### Using the biaxial strain in the (001) plane to bring the strain normal to the plane of Ge7SnSe6S2 (Pm) to a wanted value

Suppose we need Ge7SnSe6S2 (Pm) with a strain normal to the plane of -0.668 %, within 0.060 %. Which biaxial strain in the (001) plane achieves this? Calculations with rev-vdW-DF2 in VASP will tell. Calculations are available only at the following settings: -1.6, -0.8, +0.8 and +1.6 %.

Starting at -1.6 %, the calculation yields 0.611 %. So far the result is too high. We know that a crystal that is stretched in a plane usually gets thinner across it. Following that, the next run uses +0.8 % and yields -0.323 %. Fitting a straight line to the last two results puts the target at roughly +1.69 %. Running at +1.6 %, the nearest setting, gives -0.628 %. Since this result is within the tolerance of the target, no further run is needed.